For SiGeO4 (Cmmm), which strain along [100] under uniaxial stress gives a minimum direct gap of 2.87 eV within 0.01 eV? Calculations with revPBE+D3(BJ) in CP2K decide. Restriction: the setting is limited to -2, -1, 0, +1 and +2 %.

The first run is at 0 % and gives 2.76 eV. Below the target, with no direction known from a single run. Run 2, at +2 %: 2.66 eV. Estimate (straight line, last two runs): -2.2 %. Available setting closest to it: -2 %, with 2.87 eV. This is within the tolerance, and the search ends.